At which biaxial strain in the (111) plane does the mean nearest-neighbour distance of Al3GaP4 (P-43m) reach 2.3938 Å, within 0.0010 Å? Calculations with GFN1-xTB in tblite are used to find out. Results can be obtained at -1.6, -0.8, 0, +0.8 and +1.6 %, but not at intermediate settings.

At 0 %, the starting point, the result is 2.4068 Å. It is established that stretching a crystal usually moves its atoms apart. With the value so far too high, the search continues at −0.8 %. The result is 2.3939 Å. With the target at 2.3938 Å, the result falls within the tolerance. The search therefore stops.